Which of 9 crystals that contain titanium has a Young's modulus of 43.67 GPa, within 10.00 GPa? Candidates are calculated one after another with PET-OMat-S in UPET 0.3.1.

From previous calculations, the formation energy is available for each candidate. These values are given below.

```
candidate	structure	formation energy (eV/atom)
TiGa3In2Sb6	Pmm2	-0.049
TiTaNbCo9	Amm2	-0.220
Ti4Al7Rh	Pmmm	-0.490
Li2ScTiRh4	R-3m	-0.609
TiAl6W	P4/mmm	-0.277
Ti2TaAlC2	P6_3/mmc	-0.781
MgTiHg6	P-6m2	0.035
ZrTi2MoC4	C2/m	-0.662
Hf2Ti2VN5	I4mm	-1.620
```

The choice is guided by a trend seen in earlier results for crystals that contain titanium: as the formation energy rises, the Young's modulus mostly falls. A Young's modulus of 295.36 GPa is obtained for Ti2TaAlC2, the first candidate. This is too high, so a crystal with a higher formation energy is taken next: MgTiHg6, with 0.035 eV/atom. It gives 37.58 GPa. The crystal sought is thus identified after two runs.